**Identifying, among films with (10-10) faces, a crystal with a specified maximum atomic spin moment**

The search covers 14 films with (10-10) faces, of which one with a maximum atomic spin moment of 3.40 μB, to within 0.09 μB, is required. Each candidate is calculated individually with PBEsol in GPAW 26.7.0. The geometries were not optimised in this step, having previously been relaxed with PBE. The table below lists the density of states near the Fermi level of each candidate, taken from earlier calculations.

```json
[
  {"candidate": "AlCo(10-10)", "crystal structure": "R-3m", "film": "4.7 Å", "DOS within 0.2 eV of the Fermi level (states/eV per atom)": 0.751},
  {"candidate": "Nb3Mn3As4P2(10-10)", "crystal structure": "–", "film": "9 Å, P at the surface", "DOS within 0.2 eV of the Fermi level (states/eV per atom)": 0.752},
  {"candidate": "Co4Rh(10-10)", "crystal structure": "–", "film": "11 Å, Rh at the surface", "DOS within 0.2 eV of the Fermi level (states/eV per atom)": 1.022},
  {"candidate": "Ta4V2C3(10-10)", "crystal structure": "–", "film": "8 Å, V at the surface", "DOS within 0.2 eV of the Fermi level (states/eV per atom)": 0.724},
  {"candidate": "MnSb(10-10)", "crystal structure": "NiAs type", "film": "14.2 Å", "DOS within 0.2 eV of the Fermi level (states/eV per atom)": 0.583},
  {"candidate": "NbMnAs2(10-10)", "crystal structure": "–", "film": "9 Å, As at the surface", "DOS within 0.2 eV of the Fermi level (states/eV per atom)": 0.761},
  {"candidate": "Nb3Mn3Sn2As4(10-10)", "crystal structure": "–", "film": "9 Å, Sn at the surface", "DOS within 0.2 eV of the Fermi level (states/eV per atom)": 0.858},
  {"candidate": "FePt(10-10)", "crystal structure": "R-3m", "film": "3.9 Å", "DOS within 0.2 eV of the Fermi level (states/eV per atom)": 0.974},
  {"candidate": "CoCu(10-10)", "crystal structure": "NiAs type", "film": "4.3 Å", "DOS within 0.2 eV of the Fermi level (states/eV per atom)": 0.893},
  {"candidate": "Mn3Bi2As(10-10)", "crystal structure": "–", "film": "11 Å, As at the surface", "DOS within 0.2 eV of the Fermi level (states/eV per atom)": 0.478},
  {"candidate": "Co(10-10)", "crystal structure": "hcp", "film": "8.6 Å", "DOS within 0.2 eV of the Fermi level (states/eV per atom)": 0.998},
  {"candidate": "MnBi(10-10)", "crystal structure": "NiAs type", "film": "3.7 Å", "DOS within 0.2 eV of the Fermi level (states/eV per atom)": 0.503},
  {"candidate": "Mn3Bi2P(10-10)", "crystal structure": "–", "film": "11 Å, P at the surface", "DOS within 0.2 eV of the Fermi level (states/eV per atom)": 0.508},
  {"candidate": "Nb3Mn3Bi2As4(10-10)", "crystal structure": "–", "film": "9 Å, Bi at the surface", "DOS within 0.2 eV of the Fermi level (states/eV per atom)": 0.776}
]
```

In earlier results for films with (10-10) faces, the density of states near the Fermi level and the maximum atomic spin moment mostly move in opposite directions, those with a higher density of states near the Fermi level having a smaller maximum atomic spin moment. This serves as a guide to the choice. For FePt(10-10), the first candidate, the calculation yields 3.10 μB. To raise the result, the search moves to a lower density of states near the Fermi level, selecting CoCu(10-10) (0.893 states/eV per atom). The value obtained is 1.71 μB. The result for CoCu(10-10) has moved away from the target, contrary to the rule of thumb, which indicates that the density of states near the Fermi level is not the only factor involved. The search nonetheless continues. To raise the result, the search moves to a lower density of states near the Fermi level, selecting MnSb(10-10) (0.583 states/eV per atom). The value obtained is 3.37 μB. This identifies the crystal sought, and the search concludes after three runs.